At what biaxial strain in the (001) plane does La2AlFeO6 (C2/m) have a density of 6.19 g/cm³, to within 0.01 g/cm³? I find out with calculations in MACE 0.3.16, using MACE-MPA-0. Calculations can be done at -1.2, 0, +1.2 and +2.4 % and at no other settings.

Beginning with +1.2 %, I get 6.29 g/cm³.

Because stretching a crystal usually lowers its density, a value that is too high tells me which side to search. I choose +2.4 % and obtain 6.19 g/cm³. The result falls inside the tolerance, and I stop the search at this point.